Finding the pressure that gives Si2Sn3C3 (Amm2) a target lattice parameter a

We want to find the pressure at which Si2Sn3C3 (Amm2) has a lattice parameter a of 3.32 Å, to within 0.01 Å, using PBE in VASP 6.6.1. The settings open to us are 0, 3, 6 and 9 GPa, and no runs are possible in between.

A first run at 0 GPa comes out at 3.42 Å. Our current value is too high. Physics points the way here: pressure usually shortens the lattice parameters. Following that, we moved to 6 GPa and obtained 3.32 Å. With 3.32 Å at 6 GPa, the target of 3.32 Å is met, and the search ends after two runs.